At which shear strain between [100] and [001] does the mean nearest-neighbour distance of SiGe3 (P-4m2) reach 2.4403 Å, within 0.0010 Å? Runs with PBE in VASP 6.6.1 answer this. Runs are restricted to 0, +1.5, +3 and +4.5 %, and the search is confined to these settings.

The search begins at 0 %, with a result of 2.4550 Å. The first run used the setting at one end of the range, and its result was too high. Only settings on one side remain, so the next run used +1.5 %, which gave 2.4485 Å. A linear estimate puts the target at roughly +3.4 %, so the next run is at +3 %, the closest setting. It gives 2.4427 Å. The step helped but fell short. Further on, at +4.5 %, the result is 2.4369 Å. The search ends without a match. The target of 2.4403 Å lies between the results for +3 % and +4.5 %, which are adjacent settings, yet both miss the tolerance. Of the two, +3 % comes closest with 2.4427 Å. Linear interpolation puts the target near +3.6 %.